**Setting the volume per atom of ZrTiSi2 (Pmm2) by varying the pressure**

The aim of this part is to find the pressure at which the volume per atom of ZrTiSi2 (Pmm2) reaches 15.19 Å³, to within 0.05 Å³, using PBEsol calculations in VASP 6.6.1. Only the settings 0, 3, 6 and 9 GPa were available for the runs.

The first run, at 0 GPa, gives 15.85 Å³. Physics gives a clear hint here: pressure lowers the volume per atom. With the value too high, the next setting to try was 3 GPa, and it produced 15.49 Å³. Drawing a straight line through the last two results, the target would be reached at about 5.5 GPa. The closest setting available is 6 GPa, and it gives 15.17 Å³. This value is sufficiently close to the target, and so no further runs were needed.